ScZnInO4 (R3m): finding the biaxial strain in the (0001) plane that gives a wanted mean nearest-neighbour distance

At what biaxial strain in the (0001) plane does the mean nearest-neighbour distance of ScZnInO4 (R3m) reach 2.0589 Å, within 0.0006 Å? Calculations with PET-OMat-S in UPET 0.3.1 were used to find out. Bear in mind that we can only look at 0, +0.5, +1 and +1.5 %, since those are the settings for which runs can be done here.

The first run, at +1.5 %, gives 2.0662 Å. The value so far is too high. Since stretching a crystal usually moves its atoms apart, the next setting to try is +1 %, which gives 2.0624 Å. A straight-line estimate through the last two runs lands at about +0.54 %. Since +0.5 % is the nearest available setting, that was run next, giving 2.0587 Å. That meets the target within the tolerance, which ends the search after three runs.

For reference, here are the runs from this entry in the order in which they were done.

```
strain (%)  mean nearest-neighbour distance (Å)
1.5                                      2.0662
1                                        2.0624
0.5                                      2.0587
```